**Search over biaxial strain in the (0001) plane for a target minimum direct gap in ScGaBi2O6 (R-3)**

Sought here is the biaxial strain in the (0001) plane that gives ScGaBi2O6 (R-3) a minimum direct gap of 2.348 eV within 0.010 eV. The values come from LDA in CP2K. Before the calculations, each structure was relaxed with PBEsol. Runs are possible only at -3, -2, -1 and 0 %.

First run: 0 %, giving 2.500 eV.

With the first run at a limit of the range and its value too high, the remaining choices all lie on one side. The run at -1 % yields 2.424 eV.

From the last two results, a straight line suggests roughly -2.0 %. The nearest choice is -2 %, which gives 2.353 eV.

This falls within the tolerance, so the search for 2.348 eV ends with three runs.